Which biaxial strain in the (111) plane gives BN (zinc blende) the wanted birefringence

Search for BN (zinc blende): at what biaxial strain in the (111) plane is the birefringence equal to -0.0256, within 0.0040? Each run is a PBEsol calculation in Quantum ESPRESSO. Runs are available only at -1.5, 0, +1.5 and +3 %.

The first run is at 0 %. It gives 0.0000. That is too high. One run does not show which way to go. A second run is made at +3 %. It gives -0.0487. By a straight line through the last two results, the target lies near +1.6 %. So the next run is at +1.5 %. It gives -0.0255. That is close enough to -0.0256. Search done after three runs.

For reference, the table repeats all runs in the order they were carried out.

| strain (%) | birefringence, extraordinary less ordinary index |
|---|---|
| 0 | 0.0000 |
| 3 | -0.0487 |
| 1.5 | -0.0255 |